Among 9 crystals with the spinel structure that contain oxygen, we want one with a minimum optical phonon frequency of 129.45 cm⁻¹, give or take 4.00 cm⁻¹. The calculations use PBEsol in the unnamed code and treat one candidate per run. For each candidate, the mean nearest-neighbour distance is already available from earlier calculations. The values are as follows.

```
candidate,mean nearest-neighbour distance (Å)
TiCo2O4,1.8982
CdRh2O4,2.0596
Sc2ZnO4,2.0389
Al2CoO4,1.9197
CaIn2O4,2.2022
MgIn2O4,2.0756
ZnRh2O4,2.0056
In2CdO4,2.1878
MgAl2O4,1.9262
```

Earlier results for crystals with the spinel structure that contain oxygen show that those with a larger mean nearest-neighbour distance mostly have a lower minimum optical phonon frequency. This guides which candidate to try next. For the first candidate, In2CdO4, the calculation gives 82.32 cm⁻¹. The result is below the target. We move to a crystal with a smaller mean nearest-neighbour distance, MgIn2O4 at 2.0756 Å, and obtain 82.52 cm⁻¹. The target lies above this result, so the search continues with ZnRh2O4, which has a smaller mean nearest-neighbour distance of 2.0056 Å. It yields 164.36 cm⁻¹. Drawing a straight line through the last two results, we expect the target near a mean nearest-neighbour distance of 2.0355 Å. The closest remaining candidate is Sc2ZnO4 at 2.0389 Å, which gives 110.23 cm⁻¹. For a target of 129.45 cm⁻¹, the results so far and the search rule place the required mean nearest-neighbour distance between 2.0056 Å and 2.0389 Å. None of the candidates not yet tried has a mean nearest-neighbour distance in that window, so the search ends without a match after four runs. The best result was 110.23 cm⁻¹, found for Sc2ZnO4.